# Tuning the ionisation energy of BiSbTeSe2 (single layer) through the biaxial strain in its plane

This search seeks the biaxial strain in its plane for which the ionisation energy of BiSbTeSe2 (single layer) equals 5.958 eV within 0.008 eV. All runs are HSE06@PBE calculations in GPAW. Before these calculations, the structures were relaxed with PBEsol. Only the settings 0, +0.75, +1.5 and +2.25 % are available for calculation.

The first run, at 0 %, gives 5.802 eV. A value that is too low at the end of the range leaves only one direction open. This was the case for the first run. The next run used +1.5 %. The calculation gave 5.907 eV. From a straight line through the last two results, the target lies at about +2.23 %. The next run is at +2.25 % and gives 5.958 eV. This is within the tolerance. The search is complete.